The search determines the strain along [001] under uniaxial stress at which the volume per atom of BaZrIn6 (P4/mmm) reaches 26.158 Å³ to within 0.010 Å³, using PET-MAD-S 1.6 calculations in UPET. Results are available solely for -1, 0, +1 and +2 %.

Initially, at 0 %, the value is 26.066 Å³. The value so far is too low. Since stretching a crystal usually gives it more volume, the next run uses +1 %, which gives 26.159 Å³. As this lies within the tolerance, no further runs are needed. The search took two runs.